To find the strain along [100] under uniaxial stress at which Ti3Al5 (Pmmm) has a volume per atom of 15.75 Å³ (within 0.01 Å³), I ran a series of PBEsol calculations with GPAW. Keep in mind that the available settings are limited to -2, -1, 0, +1 and +2 %.

The first run, at 0 %, gives 15.68 Å³. Because stretching a crystal usually gives it more volume, a result that is too low points toward +1 %. Running that setting gives 15.75 Å³. This is close enough to the target of 15.75 Å³, and the search ends after two runs.